LiBr (rock salt): finding the share of Li replaced by Cs that gives the wanted transverse speed of sound

Here we look for a share of Li replaced by Cs that brings the transverse speed of sound of LiBr (rock salt) to 1.677 km/s. The tolerance is 0.050 km/s. The runs use PBEsol in Quantum ESPRESSO. The calculations can be done at 0, 25, 75 and 100 %. No other settings are available.

The first try is at 100 %, and it gives 1.220 km/s.
The first run sat at one end of the settings, and the value was too low. There is nowhere to go but the other way. So the next run uses 25 %, which gives 1.673 km/s.
That falls within the tolerance. We are done after two runs.